The question addressed was which of 9 crystals that contain tantalum attains a formation energy of -0.5152 eV/atom, within 0.1000 eV/atom. The formation energy was calculated successively for single candidates, using LDA with the unnamed plane-wave code.

From earlier calculations, the following values of mean nearest-neighbour distance are available for the candidates.

<table>
<tr><th>candidate</th><th>structure</th><th>mean nearest-neighbour distance (Å)</th></tr>
<tr><td>Hf2Ta3N5</td><td>Amm2</td><td>2.2041</td></tr>
<tr><td>LiTaO3</td><td>R-3c</td><td>1.9339</td></tr>
<tr><td>Na2Li2Ta3NbO12</td><td>R3</td><td>1.9629</td></tr>
<tr><td>TaVSi4</td><td>P6_222</td><td>2.5088</td></tr>
<tr><td>TaVSi4</td><td>P2</td><td>2.4842</td></tr>
<tr><td>TaC</td><td>rock salt</td><td>2.2071</td></tr>
<tr><td>Cs3TaO8</td><td>I-42m</td><td>1.8625</td></tr>
<tr><td>TaN</td><td>NiAs type</td><td>2.2063</td></tr>
<tr><td>Ta3V2N5</td><td>Amm2</td><td>2.1239</td></tr>
</table>

The selection is guided by earlier results for crystals that contain tantalum, in which a larger mean nearest-neighbour distance mostly went with a higher formation energy.

For Hf2Ta3N5, calculated first, the result was -1.5877 eV/atom. Since the last result was too low, a candidate with a larger mean nearest-neighbour distance was taken. For TaVSi4 (P2) (2.4842 Å), -0.5497 eV/atom was obtained. This crystal is therefore the one that was sought, and the search is ended.